# Searching crystals of three elements for a target Debye temperature

The question here is which of the 9 crystals of three elements comes to a Debye temperature of 238.1 K, to within 10.0 K. Calculations are done one candidate at a time, with PET-OMat-S in UPET 0.3.1. Values of volume per atom from earlier calculations are listed for every candidate below.

| candidate | volume per atom (Å³) |
|---|---|
| Al3AuRu2 (P4/mmm) | 14.4 |
| AlCu12Sn3 (P-6m2) | 13.9 |
| PdPt3S4 (Fmmm) | 19.1 |
| TaCo6Mo (P4/mmm) | 11.8 |
| GaFe4S8 (F-43m) | 16.5 |
| MgHfSe3 (R-3) | 24.3 |
| Ga2InAs3 (Imm2) | 25.7 |
| Si2PbC3 (P6_3mc) | 13.0 |
| NbCr4N5 (Immm) | 9.3 |

The choice was guided by earlier results for crystals of three elements: where the volume per atom is larger, the Debye temperature is mostly lower.

A first calculation for GaFe4S8 returns 372.1 K.

The value is above the target, so PdPt3S4 is chosen for its larger volume per atom of 19.1 Å³. Its result is 232.3 K.

This crystal meets the target within the tolerance, and the search finished after two runs.